Question: which of 12 crystals that contain nitrogen has a density of 8.1 g/cm³, within 0.3 g/cm³? Method: r2SCAN in GPAW, one candidate per run. The mean atomic mass of each candidate is already known and listed below.

| candidate | structure | mean atomic mass (u) |
|---|---|---|
| Ta2Nb2RuMoN6 | P-6 | 69.1 |
| ScAlN2 | R3m | 25.0 |
| YAl5N6 | P-3m1 | 25.7 |
| ScB3N4 | P-43m | 16.7 |
| Mg2CrMoN4 | P-6m2 | 31.6 |
| GeN2 | Pa-3 | 33.5 |
| Ta2NbCN2 | Pm | 82.5 |
| Hf2SN2 | P-3m1 | 83.4 |
| Nb2RuN3 | P-3m1 | 54.8 |
| ZrNb5CN5 | P3m1 | 53.2 |
| WMoN | I-4m2 | 97.9 |
| Sc3In2N5 | C2/m | 43.5 |

The choice is guided by earlier results for crystals that contain nitrogen. In these, a higher mean atomic mass mostly comes with a higher density.

The first candidate is Hf2SN2. Its density comes out at 9.7 g/cm³.

This is too high. A crystal with a lower mean atomic mass is next: Ta2Nb2RuMoN6, with 69.1 u. It gives 10.2 g/cm³.

Ta2Nb2RuMoN6 did not behave as the rule of thumb expects. Its result went further from the target. So the mean atomic mass alone does not decide. Since the value exceeds the target, we choose a lower mean atomic mass: ZrNb5CN5 (53.2 u), which gives 8.1 g/cm³.

The crystal meets the target. No further candidates are needed.